### Finding the biaxial strain in the (001) plane that gives SiGeN2O (Cm) the wanted band gap

We look for the biaxial strain in the (001) plane that brings the band gap of SiGeN2O (Cm) to 5.55 eV, with a tolerance of 0.03 eV. The calculations use HSE06@PBE as implemented in GPAW. All calculations start from structures that had already been relaxed with LDA. Runs can be carried out at -1.5, 0, +1.5 and +3 % but not in between or beyond these settings.

Our first run is at +1.5 % and gives 5.16 eV.

Since the result is too low and the direction is not yet known, a second run at +3 % is needed. It yields 4.97 eV.

A linear estimate through the two most recent results points to about -1.6 %. At -1.5 %, the nearest setting available, we get 5.55 eV.

The result falls within the tolerance, which completes the search in three runs.